### Finding the pressure that gives SrO (rock salt) a chosen volume per atom

For SrO (rock salt), the volume per atom should reach 15.4 Å³, within 0.1 Å³. The pressure needed is found with rigid-ion Morse in LAMMPS. The choice is limited to 0, 5, 10 and 20 GPa, since runs are possible only there.

The search starts at 0 GPa, which gives 17.0 Å³. So far the result is too high, and pressure lowers the volume per atom. The search therefore continues with 5 GPa, giving 16.1 Å³. Through the last two results, a straight line meets the target at about 8.9 GPa, so the next run is at 10 GPa. It gives 15.4 Å³. That lies close enough to the target of 15.4 Å³, and the search stops here.